Goal: find a crystal among 10 crystals of four elements with a minimum direct gap of 1.8 eV ± 0.1 eV. Each candidate gets its own HSE06@PBE run in GPAW. The geometries used here were relaxed with r2SCAN+D3(BJ) first. For reference, the mean atomic mass of each candidate, known beforehand:

| candidate | structure | mean atomic mass (u) |
|---|---|---|
| Pt2SnSe4S2 | C2 | 98.76 |
| Ga3InSe3S | P3m1 | 74.12 |
| PtSn3Se2S6 | Cm | 75.13 |
| GeSn2Se5S | Cm | 81.89 |
| Si3GeC2O4 | C2 | 24.49 |
| K2CdI2F2 | P4/mmm | 68.91 |
| BiSb3Te5Se | Cm | 129.12 |
| GaB3PN3 | P3m1 | 21.89 |
| Mo2TeSe2S | P2_1/m | 84.92 |
| GeSnBi4Te8 | Cm | 146.29 |

Guide for the choice: in earlier results for crystals of four elements, those with a higher mean atomic mass mostly have a smaller minimum direct gap.

BiSb3Te5Se goes first and comes out at 0.4 eV. Too low. Going to a lower mean atomic mass, I picked Mo2TeSe2S (84.92 u), which gives 1.8 eV. So this crystal is the one, and no further candidates need checking.